A search of crystals with the Heusler structure for a specified elastic constant C11

Which of 10 crystals with the Heusler structure has an elastic constant C11 of 198.5 GPa, within 5.0 GPa? We calculated the elastic constant C11 with MACE-MPA-0 in MACE, one candidate at a time.

The volume per atom of each candidate, known from earlier calculations, is listed in the following table.

| candidate | volume per atom (Å³) |
|---|---|
| MnCo2Pb | 14.496 |
| Ni2AuPb | 15.752 |
| FeNi2Ir | 12.463 |
| CoAg2Sn | 17.424 |
| RbLi2Sb | 25.042 |
| TiFe2C | 9.428 |
| NbAlMo2 | 16.251 |
| FePd2Rh | 14.924 |
| TaAl2Ni | 14.215 |
| ZnCo2As | 12.159 |

The choice of candidates was guided by earlier results for crystals with the Heusler structure, in which a larger volume per atom mostly goes with a lower elastic constant C11.

For TaAl2Ni, the first candidate, the calculation yields 168.4 GPa.

As the result falls short of the target, we turned to a crystal with a smaller volume per atom, namely ZnCo2As (12.159 Å³), which yields 200.0 GPa.

With the tolerance met, this crystal is identified as the one sought.